### Screening crystals of two elements for a target Young's modulus

We look for a crystal among 12 crystals of two elements whose Young's modulus is 343.49 GPa, to within 10.00 GPa. Each candidate is calculated in turn with GFN1-xTB, using tblite. For each candidate, the volume per atom is already known from previous calculations. The values are:

| candidate | structure | volume per atom (Å³) |
|---|---|---|
| AgCl | rock salt | 21.7 |
| GeC7 | P-43m | 7.1 |
| SiSn | P6_3mc | 27.5 |
| Si5Sn3 | R3m | 25.8 |
| Si2Sn | Cm | 24.8 |
| NbW6 | Fmmm | 16.9 |
| TiC | rock salt | 9.8 |
| Si5Sn3 | P-4m2 | 25.7 |
| Nb4Se3 | R-3m | 18.7 |
| Si2Sn | P-3m1 | 24.9 |
| Si2Sn | I4_1/amd | 25.0 |
| SiGe | zinc blende | 23.1 |

Earlier results for crystals of two elements show that those with a larger volume per atom mostly have a lower Young's modulus. This guides the choice of the next candidate.

For SiSn, the first crystal calculated, the result is 54.87 GPa.

This is too low, so a crystal with a smaller volume per atom is next: Nb4Se3, whose volume per atom is 18.7 Å³. It gives 53.66 GPa.

Contrary to the rule of thumb, Nb4Se3 lies further from the target than before. So the volume per atom does not decide alone, and we go on. To bring the value up, we go to a smaller volume per atom. The candidate TiC, at 9.8 Å³, gives 360.09 GPa.

That is above the target, so we choose NbW6, whose volume per atom of 16.9 Å³ is larger. It gives 347.43 GPa.

The search is complete after four runs, with this crystal as the result.